A search over crystals of space group R3m for a given bulk modulus

We search 13 crystals of space group R3m for one whose bulk modulus equals 53 GPa within 8 GPa. Each candidate requires a calculation with r2SCAN, carried out in the unnamed plane-wave code.

Values of the mean nearest-neighbour distance from earlier calculations are available for all candidates and are listed below.

```
candidate,mean nearest-neighbour distance (Å)
GeTe,2.814
ZnAlSeN,2.087
GaInAs2,2.502
TiNbMoC2,2.131
Si3Ge,2.369
MgGa2O4,1.931
HfTaVC2,2.159
NbVCS,2.229
ZnAlSbSe,2.514
HgZnTe2,2.700
TaNbMoC2,2.159
CaInAsSe,2.706
ZnBe3SeS3,2.159
```

Earlier results for crystals of space group R3m show that those with a larger mean nearest-neighbour distance mostly have a lower bulk modulus. This guides the choice of the next candidate.

The calculation for CaInAsSe, the first candidate, yields 43 GPa. This is too low, so a crystal with a smaller mean nearest-neighbour distance is chosen next: ZnAlSbSe, with a mean nearest-neighbour distance of 2.514 Å. It gives 56 GPa. Since this is within the tolerance, this crystal is the one that was looked for.